Selecting a crystal by density of states near the Fermi level among crystals of space group R3m that contain tellurium

Among 11 crystals of space group R3m that contain tellurium, a crystal with a density of states near the Fermi level of 0.54 states/eV per atom, within 0.03 states/eV per atom, is sought. Each density of states near the Fermi level comes from an r2SCAN+D3(BJ) calculation in VASP 6.6.1, done one candidate after another. The table lists the mean atomic mass of each candidate, which is already known.

<table>
<tr><th>candidate</th><th>mean atomic mass (u)</th></tr>
<tr><td>PdPtTeS</td><td>115</td></tr>
<tr><td>AlBiSb2Te6</td><td>125</td></tr>
<tr><td>NbTe2</td><td>116</td></tr>
<tr><td>GaAgTeSe</td><td>96</td></tr>
<tr><td>TiTe2</td><td>101</td></tr>
<tr><td>GaBiSb2Te6</td><td>129</td></tr>
<tr><td>Ga3SbTe6</td><td>110</td></tr>
<tr><td>GaAuTeSe</td><td>118</td></tr>
<tr><td>GaSbTe2Se</td><td>105</td></tr>
<tr><td>SnTeS</td><td>93</td></tr>
<tr><td>NbTeS</td><td>84</td></tr>
</table>

For crystals of space group R3m that contain tellurium, earlier results indicate that the density of states near the Fermi level is mostly lower where the mean atomic mass is higher, which informs the choice of candidate. The first candidate is GaSbTe2Se, with a density of states near the Fermi level of 0.10 states/eV per atom. NbTeS follows, as its mean atomic mass of 84 u is lower and the last result was too low. The result is 0.99 states/eV per atom. Using a straight line through the last two results, the target mean atomic mass is about 95 u. Among the remaining candidates GaAgTeSe is closest, at 96 u, and yields 0.67 states/eV per atom. From a linear estimate through the last two results, the target lies near a mean atomic mass of 101 u. The closest remaining candidate is TiTe2, at 101 u, giving 0.54 states/eV per atom. This is within the tolerance of the target, so this crystal is the one sought.